We search 12 crystals of four elements for a net spin moment per atom of 0.27 μB. The tolerance is 0.03 μB. Candidates are calculated one at a time with rSCAN in VASP. The mean nearest-neighbour distance of every candidate is known from earlier calculations. Here they are.

<table>
<tr><th>candidate</th><th>mean nearest-neighbour distance (Å)</th></tr>
<tr><td>CrFeAuPt (Pmm2)</td><td>2.67</td></tr>
<tr><td>BaSrRu2O6 (Imm2)</td><td>2.11</td></tr>
<tr><td>FeCoSiGe (P2_1)</td><td>2.31</td></tr>
<tr><td>TiNb4C2N3 (P-6m2)</td><td>2.22</td></tr>
<tr><td>CrFePdPt (Pmm2)</td><td>2.68</td></tr>
<tr><td>Li2AlFeO4 (Pmn2_1)</td><td>1.83</td></tr>
<tr><td>MgZnNi4O8 (I-4)</td><td>1.89</td></tr>
<tr><td>GdNi2B2C (I4/mmm)</td><td>1.86</td></tr>
<tr><td>Li2MnAlO4 (Pmn2_1)</td><td>1.82</td></tr>
<tr><td>HfTiV2O8 (C222)</td><td>1.92</td></tr>
<tr><td>CrFeNiPt (Pmm2)</td><td>2.50</td></tr>
<tr><td>BaZrFe2O6 (P4/mmm)</td><td>2.05</td></tr>
</table>

Earlier results for crystals of four elements show a trend. Those with a larger mean nearest-neighbour distance mostly have a smaller net spin moment per atom. We use this to guide the choice. Starting with CrFeNiPt, we obtain 0.01 μB. Too low. The next choice is FeCoSiGe, whose mean nearest-neighbour distance is smaller, at 2.31 Å. Its result is 0.28 μB. This is the crystal we wanted. No further candidates are needed.